For TiAl3 (I4/mmm), the pressure is to be found at which the lattice parameter c equals 8.44 Å to within 0.01 Å. The question is answered by calculations with LDA, using GPAW. No settings other than 0, 1.5, 3, 4.5 and 6 GPa were considered in the calculations.

First, a run at 0 GPa is performed, giving 8.48 Å.

The next run used 3 GPa, which gave 8.41 Å. This setting was chosen on the side indicated by physics, since pressure usually shortens the lattice parameters and the preceding value was too high.

The target is estimated at about 1.7 GPa by a straight line through the two latest runs. The nearest setting that can be used is 1.5 GPa, and it gives 8.44 Å.

This value lies within the tolerance, so the search was concluded after three runs.